### Screening crystals that contain sulfur for a target elastic constant C13

The task is to find which of 12 crystals that contain sulfur has an elastic constant C13 of 20.52 GPa, within 0.80 GPa. The elastic constant C13 is calculated for one candidate at a time with rev-vdW-DF2 in VASP.

The table below lists the formation energy of each candidate, taken from earlier calculations.

```
candidate  structure  formation energy (eV/atom)
TiS2       CdI2 type                       -1.48
AlGePS          P3m1                       -0.52
AlSiPS          P3m1                       -0.58
ReTeS         P6_3mc                       -0.08
ZrSeS          P-3m1                       -1.36
MgPb2S3        P-3m1                       -0.94
WMo3S8         P-6m2                       -1.02
AlSnPS          P3m1                       -0.44
Ni2SeS          P4mm                       -0.30
TiSeS           P3m1                       -1.32
HfSeS           P3m1                       -1.54
MoS2        P6_3/mmc                       -1.04
```

The selection relies on a trend seen in earlier results for crystals that contain sulfur: a higher formation energy mostly accompanies a higher elastic constant C13.

For the first candidate, HfSeS, the elastic constant C13 comes out as 8.49 GPa. With the value too low, the next choice is WMo3S8, whose formation energy of -1.02 eV/atom is higher. The calculation gives 11.06 GPa. This is below the target, so a crystal with a higher formation energy is taken next: AlSiPS, with a formation energy of -0.58 eV/atom. It gives 12.42 GPa. The result is too low. The next candidate therefore has a higher formation energy: Ni2SeS, at -0.30 eV/atom, which gives 22.41 GPa. From the last two results, a linear estimate locates the target at a formation energy of about -0.35 eV/atom. AlSnPS, at -0.44 eV/atom, is the closest candidate left and gives 15.45 GPa. The search ends without a match. Given the results so far and the rule that guided the search, the wanted crystal should have a formation energy between -0.44 eV/atom and -0.30 eV/atom, yet none of the untried candidates falls in that interval. The closest result was that of Ni2SeS, at 22.41 GPa.